## Finding the biaxial strain in the (0001) plane that gives Li2TaNbO6 (R-3) a set density

The task: find the biaxial strain in the (0001) plane that gives Li2TaNbO6 (R-3) a density of 5.567 g/cm³, within 0.020 g/cm³. We calculate with SevenNet-l3i5 in SevenNet. The runs exist for 0, +1.5, +3 and +4.5 %, and for no other settings.

At 0 % the calculation gives 5.775 g/cm³.

Here stretching a crystal usually lowers its density. Our result is too high, so +3 % is the sensible next step. It yields 5.571 g/cm³. That is close enough to 5.567 g/cm³, and we stop here after two runs.